# The band gap of crystals that contain nitrogen and a search for a target value

The task is to find which of 11 crystals that contain nitrogen comes to a band gap of 3.93 eV, allowing 0.20 eV. The candidates are calculated with revPBE in GPAW, one at a time. Before these calculations, the crystal structures were relaxed with PBE, which is another method. The mean atomic mass of each candidate is already known and is listed in the table below.

```
candidate    structure  mean atomic mass (u)
NbVN2             P3m1                  43.0
AlFeN2O8            C2                  19.9
Ga2In4As4PN       C222                  78.6
NbN             I4_1md                  53.5
TiSi2GeN4O2         P1                  26.5
Sc2GaInN4           P1                  41.3
Si3N4             P31c                  20.0
HfW2N3           P-3m1                  98.0
Si5GeN8             Pm                  23.2
W5Mo3N8          P-3m1                  82.4
Ta2WCN2           Amm2                  97.6
```

Earlier results for crystals that contain nitrogen show that those with a higher mean atomic mass mostly have a lower value of the band gap. This was used to guide the choice of candidates.

1. The first calculation is for W5Mo3N8 and gives 0.00 eV.
2. This is too low, so the next candidate has a lower mean atomic mass: Si3N4, with 20.0 u. It gives 4.72 eV.
3. A straight line through the two latest results points to a mean atomic mass near 30.4 u. The remaining candidate closest to this is TiSi2GeN4O2 (26.5 u). The calculation yields 2.47 eV.
4. A linear estimate points to a mean atomic mass of about 22.3 u. Among the remaining crystals, Si5GeN8 is closest (23.2 u). For it, 4.00 eV is found.

The result is within the tolerance, which means this crystal is the answer, found after four runs.